# Finding a target degree of spin polarisation near the Fermi level among crystals that contain iron

Which of these 9 crystals that contain iron reaches a degree of spin polarisation near the Fermi level of 14.39 % within 2.00 %? Running them in turn with TM in VASP.

The table lists the volume per atom for each candidate. These values come from earlier calculations.

| candidate | structure | volume per atom (Å³) |
|---|---|---|
| Fe2Si | P-3m1 | 10.45 |
| Fe2IrSn | F-43m | 14.23 |
| FePd3 | Cu3Au type | 14.14 |
| Fe2CoSn | F-43m | 12.88 |
| AlFe3 | Fm-3m | 11.45 |
| Fe2RuSn | F-43m | 13.98 |
| FeCo | CsCl type | 11.13 |
| Ba2FePbO6 | Fm-3m | 13.97 |
| Fe2NiSn | F-43m | 13.12 |

For crystals that contain iron, a larger volume per atom mostly goes with a lower degree of spin polarisation near the Fermi level. That is from earlier results. We use it to pick the next candidate.

FeCo first. Result: 55.48 %. Too high. Next comes Ba2FePbO6, whose volume per atom is larger at 13.97 Å³. Its result is 14.50 %. Ba2FePbO6 meets the target with 14.50 %. Done after two runs.